**Target density of states near the Fermi level of NiPd (R-3m): scan in share of Pd replaced by In**

This section finds the share of Pd replaced by In giving NiPd (R-3m) a density of states near the Fermi level of 1.229 states/eV per atom, within 0.010 states/eV per atom, using PBEsol calculations in VASP 6.6.1. The data set contains runs at 0, 6.25, 12.5 and 25 % and at no other settings.

The first run, at 0 %, gives 1.485 states/eV per atom.
Result of the first run, at an extreme setting: too high. Settings on one side are therefore excluded, and 6.25 % is run next. It gives 1.422 states/eV per atom.
From the last two points, a straight line predicts the target at about 25.4 %. Running at 25 %, the nearest available value, gives 1.235 states/eV per atom.
The result matches 1.229 states/eV per atom within the tolerance. The search ends after three runs.

Each run is given below, in the sequence in which it was carried out.

| share replaced (%) | DOS within 0.4 eV of the Fermi level (states/eV per atom) |
|---|---|
| 0 | 1.485 |
| 6.25 | 1.422 |
| 25 | 1.235 |